### Finding a crystal with a set mean nearest-neighbour distance among crystals of space group I4/mmm

Here the question was which of 14 crystals of space group I4/mmm reaches a mean nearest-neighbour distance of 2.7646 Å, to within 0.0500 Å. The candidates were done one after another with r2SCAN in the unnamed plane-wave code. The mean atomic mass of every candidate was known beforehand. Here it is:

<table>
<tr><th>candidate</th><th>mean atomic mass (u)</th></tr>
<tr><td>Ni4CuSn2Sb</td><td>82.19</td></tr>
<tr><td>Ba2Ti2S5O</td><td>54.67</td></tr>
<tr><td>W2Ge3</td><td>117.11</td></tr>
<tr><td>Al2NiPt5</td><td>136.01</td></tr>
<tr><td>Pd2Pt</td><td>135.97</td></tr>
<tr><td>MgIn3</td><td>92.19</td></tr>
<tr><td>Ni2Si</td><td>48.49</td></tr>
<tr><td>YC2</td><td>37.64</td></tr>
<tr><td>InPb4Te5</td><td>158.16</td></tr>
<tr><td>Sc2FeGe2Sn4</td><td>85.10</td></tr>
<tr><td>Ba3Ga2O6</td><td>58.86</td></tr>
<tr><td>CrN</td><td>33.00</td></tr>
<tr><td>Ba2Fe2Se2Br2O</td><td>80.01</td></tr>
<tr><td>Sc2Al2As3N</td><td>47.83</td></tr>
</table>

Among crystals of space group I4/mmm, a higher mean atomic mass has mostly gone with a larger mean nearest-neighbour distance in earlier results. I used that to guide the choice.

The search begins with Ni2Si. Its mean nearest-neighbour distance is 2.2808 Å.

The value is too low. Going to a higher mean atomic mass leads to MgIn3 at 92.19 u, which gives 3.2166 Å.

A straight line through the last two results puts the target at a mean atomic mass of about 71.08 u. Of the crystals left, Ba2Fe2Se2Br2O comes nearest (80.01 u), and it gives 2.7442 Å.

This is close enough to the target of 2.7646 Å, so the search ends here, after three runs.